Locating a wanted formation energy among crystals of space group I-4m2

The task is to find which of 14 crystals of space group I-4m2 has a formation energy of -0.99 eV/atom, to within 0.06 eV/atom. Calculations with PBEsol in VASP give the formation energy of one candidate at a time. For every candidate, the mean atomic mass is available beforehand and appears in the table below.

```
candidate   mean atomic mass (u)
Ga3In2As5                   81.3
GeBiSbS4                    75.9
ScBS3                       30.4
Al3P2N                      26.2
ZnCd2Te2S                   96.2
TiAl2Ir                     73.5
TiNbO4                      34.1
Ti2Al3N3O4                  23.6
MgGaIn                      69.6
Sn4Pb                      136.4
Be4CdS5                     30.9
MgHg2S3                     86.9
ErNbS4                      64.7
Ge4Pb                       99.5
```

The choice follows a trend from earlier results for crystals of space group I-4m2: those with a higher mean atomic mass mostly have a higher formation energy. A calculation for Ti2Al3N3O4, the first candidate, yields -1.48 eV/atom. Since the value is too low, the search moves to Be4CdS5, whose mean atomic mass is higher at 30.9 u. Its result is -0.95 eV/atom. This crystal fits the target of -0.99 eV/atom, and the search concludes after two runs in total.